Question: which of 9 crystals of three elements has a band gap of 2.592 eV, within 0.100 eV? The band gap is calculated with PBE+D3(BJ) in SIESTA, one candidate at a time.

Each candidate's formation energy, as found in earlier calculations, is given in the table.

```
candidate  structure  formation energy (eV/atom)
In4As3P           Pm                     −0.1887
GaInSe2        P-6m2                     −0.5270
ZnIn2Se4        Aem2                     −0.5621
CaGeN2         I-42d                     −0.8994
Zn7Se6S         Imm2                     −0.6200
Al2PN           P3m1                     −0.7545
Mg3Ag2S4       P-43m                     −0.9236
Li2SO4        P2_1/c                     −1.8556
Mg2BiCl          R3m                     −0.6269
```

In earlier results for crystals of three elements, formation energies and band gaps mostly move in opposite directions. A higher formation energy thus suggests a smaller band gap. For Zn7Se6S, the first candidate, the band gap is 1.466 eV. The result is below the target. A lower formation energy is needed, so CaGeN2 (−0.8994 eV/atom) comes next and gives 2.636 eV. That is the crystal we were looking for, found after two runs.